### Finding the right biaxial strain in the (0001) plane for the in-plane stress of Cd (hcp)

You wanted to know what biaxial strain in the (0001) plane brings the in-plane stress of Cd (hcp) to 0.974 GPa, give or take 0.200 GPa. I ran PBE calculations in VASP to find out. The calculations can only be run at -2, -1, +1 and +2 %.

At -1 %, the starting point, the result was -1.468 GPa. So far the value had come out too low. As more stretching needs more tensile stress, the sensible next step was +1 %, and that run gave 0.863 GPa. That falls within the tolerance, so no further runs were needed.